**How the pressure controls the lattice parameter a of Mg2ZnCdS4 (P4mm)**

We seek the pressure at which Mg2ZnCdS4 (P4mm) has a lattice parameter a of 3.69 Å. A deviation of 0.01 Å is accepted. The lattice parameter a is calculated with PBEsol, using VASP 6.6.1. Calculations are available only at the following settings: 0, 1.5, 3 and 4.5 GPa.

A first calculation at 1.5 GPa yields 3.67 Å. So far the result is too low. It is known that pressure usually shortens the lattice parameters. The search therefore moves to 0 GPa. The value there is 3.69 Å. The target of 3.69 Å is thus met. The search required two runs.